For SiTeO4 (Cmmm) I look for the pressure at which the lattice parameter c comes to 2.928 Å, within 0.005 Å, using PBE+D3(BJ) calculations in CP2K. The runs I have available cover 0, 5, 10, 15 and 20 GPa and nothing in between.

Starting at 0 GPa, I find 3.006 Å.

I have a value that is too high. Because pressure usually shortens the lattice parameters, the next setting to try is 10 GPa, and it yields 2.955 Å.

The linear estimate from the last two runs is about 15.3 GPa. The nearest setting I can use is 15 GPa, and there I obtain 2.931 Å.

This is close enough to the target of 2.928 Å, and the search ends after three runs.